We determine at what share of As replaced by P the transverse speed of sound of AlAs (zinc blende) comes to 3.753 km/s within a tolerance of 0.060 km/s. The calculations are carried out with PET-MAD-S 1.6+D3(BJ) in UPET. Within the present set of calculations, the setting can take only the values 0, 25, 50, 75 and 100 %, and values in between are not accessible.

At 100 %, the starting point of the search, the result is 4.503 km/s. With the first run placed at the outermost setting and its result above the target, every remaining candidate lies on one side. The next step is 75 %, and it gives 4.068 km/s. From a straight line through the last two points, the target should lie at about 57 %. The closest setting that can be used is 50 %, which yields 3.747 km/s. With this value inside the tolerance, the search is complete after three runs.